**Which of the sheets that contain molybdenum comes closest to the target electron affinity**

We set out to find which of 9 sheets that contain molybdenum has an electron affinity of 4.282 eV, within 0.070 eV, calculating the electron affinity with LDA in CP2K 2026.2 for one candidate at a time.

Earlier calculations have already given the mean nearest-neighbour distance for every candidate, and these values are collected in the following table.

```
candidate                     form  mean nearest-neighbour distance (Å)
MoSe2      turned 180°, Se over Se                                2.509
MoS3                  single layer                                2.184
Mo3Se2S4              single layer                                2.410
MoTe2                     3 layers                                2.707
Mo2Te3Se                  2 layers                                2.611
MoS2                      2 layers                                2.386
MoSeS                     2 layers                                2.429
CdMoSeO6              single layer                                1.813
MoO3                  single layer                                1.768
```

For sheets that contain molybdenum, previous results indicate that the electron affinity tends to be smaller where the mean nearest-neighbour distance is larger, and the choice of the next candidate followed this trend.

The search opened with MoSe2, which gave 3.922 eV. That was lower than wanted, so the search continued with Mo3Se2S4, which has a smaller mean nearest-neighbour distance at 2.410 Å. Its result was 3.977 eV. Following a straight line through the previous two results, we looked for a mean nearest-neighbour distance near 1.861 Å. The best match left was CdMoSeO6, with 1.813 Å, and it gave 5.587 eV. Drawing a straight line through the two most recent results points to a mean nearest-neighbour distance of roughly 2.297 Å. Among the candidates left, MoS2 lies closest, at 2.386 Å, and its calculation returned 4.300 eV. With this result the sought crystal had been found, and no further candidates were examined.